Which of these 11 crystals of space group Pm that contain sulfur reaches a formation energy of -0.2184 eV/atom, within 0.0200 eV/atom? We find out by running PBE+D3(BJ) in VASP on one candidate after another.

Here is the volume per atom for each candidate, taken from earlier calculations.

| candidate | volume per atom (Å³) |
|---|---|
| Ga8Te2Se5S | 25.65 |
| Bi2Sb6Te6Se5S | 29.09 |
| In4Se3S | 28.56 |
| TiW2MoTe3Se4S | 21.40 |
| NbW3Se3S5 | 18.56 |
| Mo4Te3SeS4 | 20.56 |
| Bi4Sb4TeSe6S5 | 26.59 |
| Bi2Sb2TeSe2S3 | 26.72 |
| Sb8Se3S9 | 24.13 |
| V2W2SeS7 | 17.23 |
| NbW3Te4SeS3 | 21.43 |

Among crystals of space group Pm that contain sulfur, a larger volume per atom mostly goes with a higher formation energy, according to earlier results. That helps us pick the next candidate.

1. First up is Ga8Te2Se5S, with a formation energy of -0.4910 eV/atom.
2. Too low, so we move to a larger volume per atom and try Bi2Sb6Te6Se5S (29.09 Å³), which gives -0.2278 eV/atom.

This is the crystal we were looking for, found after two runs.